The elastic constant C33 of crystals of space group I4/mmm: picking a crystal that meets a target

The task: among 9 crystals of space group I4/mmm, find one with an elastic constant C33 of 198.3 GPa, give or take 20.0 GPa. Each candidate is calculated separately with PET-OMat-S, using UPET. Earlier calculations give the mean nearest-neighbour distance for each candidate, as listed here.

```
candidate,mean nearest-neighbour distance (Å)
Ta2WC3,2.20
FeCo2Ni2,2.47
Zr2HfCN2,2.29
In4Cu3,2.79
Mg2CdSn2S5,2.65
Ba3Pb2O7,2.32
Cu8Pt,2.54
TiMn2Ga5,2.62
Al3Mo,2.69
```

Earlier results for crystals of space group I4/mmm show that those with a larger mean nearest-neighbour distance mostly have a lower elastic constant C33. We use this to guide the choice. First up is In4Cu3, with a result of 83.7 GPa. Since the result is too low, Mg2CdSn2S5 comes next. Its mean nearest-neighbour distance of 2.65 Å is smaller. The calculation gives 89.9 GPa. Being below the target, the result points to a smaller mean nearest-neighbour distance. For Cu8Pt (mean nearest-neighbour distance 2.54 Å), the calculation gave 190.3 GPa. This crystal meets the target, and we have found it after three runs.